Search among sulfur-doped crystals for a target substitution energy

Target: a substitution energy of 2.878 eV, within 0.100 eV. Candidates: 10 sulfur-doped crystals. Each is calculated with MACE-MPA-0 in MACE, one at a time.

For each candidate, the distance to the site's neighbours from earlier calculations is shown in the table.

| candidate | crystal structure | defect | mean distance to neighbours (Å) |
|---|---|---|---|
| TaNb2AsP2 | Cm | S-doped, cell of 36 atoms | 2.559 |
| K2Mg2SbAs | C2/c | S-doped, cell of 24 atoms | 2.689 |
| Si5GeN8 | Pm | S-doped, cell of 28 atoms | 2.108 |
| Ga3InAs3P | Pm | S-doped, cell of 32 atoms | 2.569 |
| Zr2CN | R-3m | S-doped, cell of 28 atoms | 2.496 |
| NaLiAsPN4 | I-4 | S-doped, cell of 32 atoms | 2.213 |
| PbO2 | rutile | S-doped, cell of 24 atoms | 2.572 |
| TaNb2CN2 | I4mm | S-doped, cell of 30 atoms | 2.513 |
| Ge | diamond | S-doped, cell of 54 atoms | 2.493 |
| Al5Ga3P8 | P3m1 | S-doped, cell of 32 atoms | 2.472 |

Earlier results for sulfur-doped crystals show that those with a larger distance to the site's neighbours mostly have a lower substitution energy. This guides the choice.

We start with S-doped NaLiAsPN4, which gives 1.145 eV.

To bring the value up, a crystal with a smaller distance to the site's neighbours is chosen. This is S-doped Si5GeN8 (2.108 Å), which gives 2.900 eV.

This crystal is the one that was looked for.